# Which of the crystals that contain aluminium has the wanted band gap

Which of 8 crystals that contain aluminium has a band gap of 1.320 eV, to within 0.100 eV? The band gap is calculated with HSE06@PBE in GPAW, one candidate at a time. Relaxation of the structures was done first, with r2SCAN.

Below are the candidates and their already known mean atomic mass.

| candidate | structure | mean atomic mass (u) |
|---|---|---|
| CsAlBr2Cl2 | R3m | 65.10 |
| AlB2N3 | Cmc2_1 | 15.10 |
| Al5AsP4 | Cm | 33.37 |
| Al2In3As3P2 | Cm | 68.51 |
| AlGaIn2As4 | P-42m | 78.25 |
| GaAlN2 | Pca2_1 | 31.18 |
| LuAlGa2S6 | R3 | 53.38 |
| MgAlInO4 | Imma | 32.87 |

Among crystals that contain aluminium, a higher mean atomic mass has mostly gone with a smaller band gap in earlier results. The search uses this as a guide, within crystals that contain aluminium.

1. The search starts with MgAlInO4, whose band gap comes out at 4.297 eV.
2. Above the target, so the search moves to a higher mean atomic mass. CsAlBr2Cl2, with 65.10 u, gives 1.803 eV.
3. A straight line through the two latest results meets the target at a mean atomic mass of about 71.34 u. Al2In3As3P2 (68.51 u) is the nearest still untried, and it gives 1.535 eV.
4. That is too high, so next comes a crystal with a higher mean atomic mass: AlGaIn2As4, at 78.25 u. It gives 0.974 eV.

The search has come to an end with no match for 1.320 eV. Judging by the results and the rule behind the search, the mean atomic mass ought to be between 68.51 u and 78.25 u. None of the untried candidates sits in that band. Of those tried, Al2In3As3P2 was nearest, with 1.535 eV.